I tried to identify which of 12 crystals that contain rubidium has a volume per atom matching 20.611 Å³ within 0.700 Å³. For this I ran PBEsol calculations in VASP, one candidate at a time.

The table below lists the mean atomic mass of each candidate, which was already known.

```
candidate           mean atomic mass (u)
RbPbI3 (Cmcm)                     134.67
RbKAl2Br8 (Cmmm)                   68.15
Rb2PdC2 (P-3m1)                    60.28
RbNaBr2 (P4/mmm)                   67.07
Rb2CaH4 (I4/mmm)                   30.72
Rb2LiRhBr6 (P-3m1)                 76.02
CsRbAg4I6 (Amm2)                  117.60
RbAu5 (P6/mmm)                    178.39
Rb2Cu3S4 (Fmmm)                    54.42
Rb2SnPbCl6 (P4/m)                  70.95
RbIF2 (R-3m)                       62.59
Rb2PbCl6 (Fm-3m)                   65.65
```

Among crystals that contain rubidium, a higher mean atomic mass mostly goes with a larger volume per atom, according to earlier results. This helped me decide which candidate to try.

I started with RbKAl2Br8, which gave 31.746 Å³.

Since the result was above the target, I moved to a lower mean atomic mass and tried Rb2CaH4 (30.72 u), which gave 20.522 Å³.

This crystal matches the target of 20.611 Å³ within the tolerance, which ended my search.